Our aim was to locate the pressure at which RbPbCl3 (cubic perovskite) has a lattice parameter a of 5.6152 Å, allowing a deviation of 0.0060 Å, and we did this through a series of r2SCAN calculations in VASP. The calculations could only be carried out at 0, 0.5, 1 and 2 GPa, so the answer has to be read from these settings.

At 0 GPa, the first calculation returned 5.6478 Å.

Since pressure usually shortens the lattice parameters, and the value found so far was too high, the search shifted to 0.5 GPa, where the result was 5.6114 Å.

The result matches the target of 5.6152 Å within the tolerance, and with two runs made the search was finished.

An interpolation between the runs puts the setting for exactly 5.6152 Å at roughly 0.448 GPa.